Question: what share of Si replaced by C gives Si3Ge (P-4m2) a mean nearest-neighbour distance of 1.740 Å, within 0.003 Å? The runs below use PET-OMat-S as implemented in UPET 0.3.1. I can run calculations only at the following settings: 0, 33.3, 50, 83.3 and 100 %.

My first run is at 33.3 %. It gives 2.072 Å.
Too high so far. I probe 50 % to see which way the value moves, and obtain 2.001 Å.
The last step went the right way but not far enough, so I go on to 83.3 %. It gives 1.746 Å.
The value moved the right way but stopped short, so I try 100 %, further along. It gives 1.731 Å.
The search ends without a match. Results for 83.3 % and 100 %, adjacent settings, fall on either side of 1.740 Å, and both are outside the tolerance. 83.3 % comes closest at 1.746 Å. Interpolating linearly between them, I estimate the target setting at about 90 %.